Our question is this: which biaxial strain in the (001) plane brings the in-plane stress of Zr2Ni (I4/mcm) to 1.28 GPa, to within 0.30 GPa? To find out, we run calculations with MACE-MPA-0 in MACE 0.3.16. One practical point before we go on: calculations can be done only at -1.6, -0.8, +0.8 and +1.6 %.

Our first run is at −0.8 %. It gives −1.51 GPa.

So far the value is too low. Here some physics helps: more stretching needs more tensile stress. Following that, we try +0.8 % and get 1.48 GPa.

That is close enough to the target of 1.28 GPa, so the search stops here after two runs.